A screen of crystals of space group P3m1 that contain antimony by elastic constant C11

The goal was to find, among 11 crystals of space group P3m1 that contain antimony, a crystal with an elastic constant C11 of 56 GPa, give or take 4 GPa. Candidates were calculated one by one with SevenNet-0 in SevenNet. For each candidate, the mean nearest-neighbour distance was known from previous calculations. These values are collected in the following table.

| candidate | mean nearest-neighbour distance (Å) |
|---|---|
| AlGaSbP | 2.4521 |
| AlBSbN | 1.7769 |
| ZnInNiSb | 2.5868 |
| AlGaIn2Sb4 | 2.7560 |
| Al2GaSb3 | 2.6940 |
| CoCuSbP | 2.3518 |
| In3SbAsN | 2.4608 |
| AlGaSbAs | 2.5327 |
| Al4SbPN2 | 2.1453 |
| Al2Ga3InSb6 | 2.7065 |
| Al6SbN5 | 1.9724 |

Earlier results for crystals of space group P3m1 that contain antimony showed that those with a larger mean nearest-neighbour distance mostly had a lower elastic constant C11, and this guided the choice.

First came AlGaSbP, and its elastic constant C11 turned out to be 87 GPa.

That was too high, so the next candidate had a larger mean nearest-neighbour distance: ZnInNiSb, with 2.5868 Å. It gave 88 GPa.

The value for ZnInNiSb ended up further from the target, so the mean nearest-neighbour distance evidently did not settle everything. The search proceeded. Since the value was above the target, AlGaIn2Sb4 was tried next, with a larger mean nearest-neighbour distance of 2.7560 Å. The result was 57 GPa.

This was the crystal in question, since its value lay within the tolerance of the target.